### Searching crystals of space group C2 for a wanted longitudinal speed of sound

The task is to find, among 8 crystals of space group C2, a crystal whose longitudinal speed of sound is 4.9 km/s within 0.1 km/s. The calculations use SevenNet-0+D3(BJ) in SevenNet 0.13.0. They are done one candidate at a time. The mean atomic mass is available for all candidates:

<table>
<tr><th>candidate</th><th>mean atomic mass (u)</th></tr>
<tr><td>Al3Ga4As7</td><td>63.2</td></tr>
<tr><td>In4Cu3AgS8</td><td>63.4</td></tr>
<tr><td>Zn6Te5Se</td><td>92.4</td></tr>
<tr><td>Ga2In3Sb5</td><td>109.3</td></tr>
<tr><td>ZnHg2Se3</td><td>117.2</td></tr>
<tr><td>LuScSi2O7</td><td>35.3</td></tr>
<tr><td>K2GePbO4</td><td>52.8</td></tr>
<tr><td>Ga3AsP2O12</td><td>29.9</td></tr>
</table>

Earlier results for crystals of space group C2 show a trend. Those with a higher mean atomic mass mostly have a lower longitudinal speed of sound. We use this to guide the choice.

1. The first candidate is ZnHg2Se3. Its longitudinal speed of sound comes out as 2.4 km/s.
2. The last result is too low. So the next candidate has a lower mean atomic mass: Al3Ga4As7, at 63.2 u. It gives 4.9 km/s.

This is the crystal we wanted. No further candidates are needed.